# Finding the strain along [100] under uniaxial stress that gives PtRu11 (Pmm2) the wanted volume per atom

At which strain along [100] under uniaxial stress does the volume per atom of PtRu11 (Pmm2) reach 13.85 Å³, within 0.01 Å³? To answer this, we ran PBE calculations in VASP 6.6.1. We only have calculations at -0.75, 0, +0.75 and +1.5 %, so those are the settings to choose from.

We start at 0 %, which gives 13.90 Å³. So far the result is too high. We know that stretching a crystal usually gives it more volume, so the search moves to −0.75 %. That run gives 13.85 Å³. That is within the tolerance, so the search stops here.